Candidates: 11 crystals that contain cadmium. Target volume per atom: 17.09 Å³, within 0.80 Å³. Method: revPBE in SIESTA, one candidate at a time. Each candidate's mean atomic mass is listed below. No calculation is needed for it.

```
candidate           mean atomic mass (u)
CdF2 (P4_2/mnm)                       50
ZnCd3O4 (Pm-3m)                       58
LiCd3 (P6_3/mmc)                      86
Zn3Cd2Te3Se2 (Cm)                     96
Al2CdPd (Heusler)                     68
ZnCd5O6 (C2/m)                        60
Cd5Te2Se2S (R3m)                     101
Mn4CdO8 (C2/m)                        35
Zn3Cd2TeSe4 (Imm2)                    86
ScCd2Ru (Heusler)                     93
MgCd3Te4 (P3m1)                      109
```

Earlier results for crystals that contain cadmium show a trend. Those with a higher mean atomic mass mostly have a larger volume per atom. This guides the choice. ZnCd3O4 is calculated first. It gives 13.22 Å³. This undershoots. The search turns to Al2CdPd, whose mean atomic mass is higher at 68 u. The result is 17.28 Å³. This is the crystal sought. The search ends after two runs.